Goal for Al2Co (I4/mmm): find the thickness of a film with (001) faces that gives a density of states near the Fermi level of 0.683 states/eV per atom, to within 0.030 states/eV per atom. Runs are done in the unnamed code at the PBE level. Calculations are limited to 4.1, 8.3, 12.4 and 16.6 Å.

Beginning with 4.1 Å, the value comes out at 1.371 states/eV per atom. Too high on the first run, which already used an extreme setting. The remaining choices all lie on one side. Trying 12.4 Å: 0.782 states/eV per atom.

Right direction, too short a step. The next run at 16.6 Å gives 0.695 states/eV per atom. Target reached, and the search ends after three runs.